For CaS (rock salt), the shear strain ε_xy is adjusted until the minimum direct gap comes to 3.09 eV, within 0.01 eV. The minimum direct gap is calculated with PBE in the unnamed code. Runs are available only at 0, +0.29, +0.57, +0.86, +1.14, +1.43, +1.71 and +2 %.

The first setting is 0 %. It gives 3.18 eV.

The starting setting was the most extreme one available. Its value exceeded the target. Settings on the far side do not exist, so the search moved the other way. With +1.14 %, the value is 3.09 eV.

This is within the tolerance of the target, so the search stops.